# Finding the thickness of a film with (10-10) faces at which Rb2SnF6 (P-3m1) reaches a target electron affinity

This search varies the thickness of a film with (10-10) faces for Rb2SnF6 (P-3m1) until its electron affinity comes within 0.1 eV of 2.1 eV. Each run uses LDA in SIESTA 5.4.2. A prior relaxation with PBE supplies the structures used here. Runs are possible only at 5.4, 10.7, 16.1 and 21.4 Å.

The first run, at 21.4 Å, gives 2.7 eV. The opening run takes an extreme setting. Its value comes out too high, so only the settings on one side stay in play. Next is 10.7 Å, which gives 2.5 eV. The direction is right, but the step is too short. At 5.4 Å, the value becomes 2.1 eV. The value falls within the tolerance. No further run is needed.